The search covers 13 crystals of space group R-3m, looking for a longitudinal speed of sound of 6.767 km/s give or take 0.100 km/s. Each candidate is calculated in turn, with MACE-MPA-0 in MACE. Each candidate has a known volume per atom from earlier calculations. They are as follows.

| candidate | volume per atom (Å³) |
|---|---|
| ZrCr4N5 | 9.453 |
| Ti4AlN5 | 9.389 |
| AlGa | 17.317 |
| Ti2FePt3 | 15.803 |
| Zr5SnN8 | 13.814 |
| Lu2BiSb | 29.004 |
| Co3Rh | 12.038 |
| CoNiGe4 | 15.528 |
| FeCoSi4 | 12.997 |
| Zr7Co6 | 16.515 |
| Zr6NbN7 | 12.052 |
| Al2Fe3Mo3 | 13.449 |
| Zn2Al3InO8 | 10.655 |

For crystals of space group R-3m, earlier results link a larger volume per atom with a lower longitudinal speed of sound in most cases. That trend steers the choice of candidate. The first candidate is Ti2FePt3, with a longitudinal speed of sound of 4.968 km/s. That is too low, so next comes a crystal with a smaller volume per atom: ZrCr4N5, at 9.453 Å³. It gives 6.772 km/s. Having found the crystal that meets the target, the search stops after two runs.